Screening crystals that contain oxygen for a target band gap

I ask which of 12 crystals that contain oxygen has a band gap of 3.3 eV, within 0.2 eV, and calculate the band gap for one candidate at a time with rVV10 in VASP 6.6.1. The structures used here had been relaxed beforehand with PBEsol, not with the method of the calculations themselves. Known beforehand is the mean atomic mass of each candidate. It is listed here.

| candidate | structure | mean atomic mass (u) |
|---|---|---|
| ZrTiGe2O6 | Pmm2 | 38.0 |
| Sr2ZrO4 | I4/mmm | 47.2 |
| CdCO3 | R-3c | 34.5 |
| CsRb7O4 | R3m | 66.3 |
| SiO2 | P1 | 20.0 |
| SnTeO5 | Amm2 | 46.6 |
| ZnCdC2O6 | R32 | 29.8 |
| HfW2GeO10 | Pmm2 | 55.6 |
| K2TaNbO6 | Pm | 44.8 |
| SiO2 | P6_222 | 20.0 |
| Sr2TiFeO6 | P4/mmm | 37.5 |
| BaSrTi2O6 | Cm | 41.7 |

For crystals that contain oxygen, earlier results show that a smaller band gap mostly comes with a higher mean atomic mass. This guides my choice among the candidates. BaSrTi2O6 comes first and gives 1.9 eV. Too low. I therefore pick ZnCdC2O6, whose mean atomic mass is lower at 29.8 u, and obtain 3.1 eV. So this is the crystal the search was meant to find.